Goal: find, among 10 crystals of four elements, a crystal with a density of 9.97 g/cm³, within 0.20 g/cm³. We run r2SCAN in VASP 6.6.1 on one candidate at a time.

We start from the mean atomic mass of each candidate, which is already known:

| candidate | mean atomic mass (u) |
|---|---|
| ZrHf2SiO8 (Pm) | 50.4 |
| Al3B2As2N3 (R3m) | 29.4 |
| HfTiSn2O6 (Amm2) | 56.0 |
| Mg2ScPO2 (I4/mmm) | 26.1 |
| ZrHfSi2O8 (Cm) | 37.8 |
| Zn2Hg3Te4Se (Imm2) | 132.2 |
| TiSi2GeO8 (P-1) | 25.4 |
| TiMnAlPt (F-43m) | 81.2 |
| Sr2LiAuO4 (P4/mmm) | 55.4 |
| RbKTiCl6 (F-43m) | 42.8 |

In crystals of four elements, the trend from earlier results is that the density is mostly higher where the mean atomic mass is higher. We'll let that guide the choice.

Starting with HfTiSn2O6, the result is 6.92 g/cm³. Since the result is below the target, we pick TiMnAlPt with its higher mean atomic mass of 81.2 u. That gives 9.91 g/cm³. This one meets the target of 9.97 g/cm³ within the tolerance, which makes it the crystal we were after.